**Adjusting biaxial strain in the (001) plane to reach a set density for Co2Ni2Si3Ge (Pm)**

Question: at which biaxial strain in the (001) plane does the density of Co2Ni2Si3Ge (Pm) reach 6.33 g/cm³, within 0.01 g/cm³? Answered by calculations with GFN1-xTB in tblite. Available settings for the runs: -1.5, -1, -0.5 and 0 %. No other values can be run.

Initial setting 0 %. Result: 6.30 g/cm³.

Value too low at this point. Because stretching a crystal usually lowers its density, the correction points toward -1 %. Run at -1 %: 6.36 g/cm³.

A linear estimate gives about -0.50 %. Run at -0.5 %, nearest possible: 6.33 g/cm³.

That meets the target 6.33 g/cm³ within tolerance. Search stopped after three runs.